## Target mean nearest-neighbour distance: a search over crystals that contain ruthenium

Calculations with PW91 in SIESTA are run on 12 crystals that contain ruthenium, one after the other, until one has a mean nearest-neighbour distance of 1.979 Å within 0.030 Å.

The mean atomic mass of each candidate is already known. It is listed below.

| candidate | structure | mean atomic mass (u) |
|---|---|---|
| TiRu | R-3m | 74 |
| Sr2NbRuO6 | P4/mmm | 47 |
| PtRu2 | CdI2 type | 132 |
| Sr2TiRuS6 | I4/m | 52 |
| NbRu6Mo | P4/mmm | 99 |
| IrRu | R-3m | 147 |
| Al2NiRu | P4/mmm | 53 |
| Al2CoRu | I4/mmm | 53 |
| TiRuO3 | R3c | 39 |
| IrRuW2O8 | Cmm2 | 66 |
| TiIrRu2Si4 | Pm | 69 |
| IrRu2 | CdI2 type | 131 |

Among crystals that contain ruthenium, earlier results link a higher mean atomic mass to a larger mean nearest-neighbour distance in most cases. We use this to choose. We start with Al2NiRu, which gives 2.560 Å. The value is above the target, so we pick a lower mean atomic mass. TiRuO3 has 39 u and gives 1.978 Å. This meets the target of 1.979 Å. The search ends here.